We want to find the pressure at which the Young's modulus of NaF (rock salt) reaches 79 GPa, within 1 GPa. We answer this with calculations using PBEsol in VASP. Only the following settings are possible for the runs: 0, 1.5, 3, 4.5 and 6 GPa.

We start at 3 GPa. The result is 91 GPa. This is too high. One run does not show which way to go. So we make a second run at 1.5 GPa. It gives 85 GPa. A linear estimate from the last two runs gives about 0.0 GPa. The closest setting we have is 0 GPa. The run there gives 79 GPa. This result is within the tolerance. The search took three runs in total.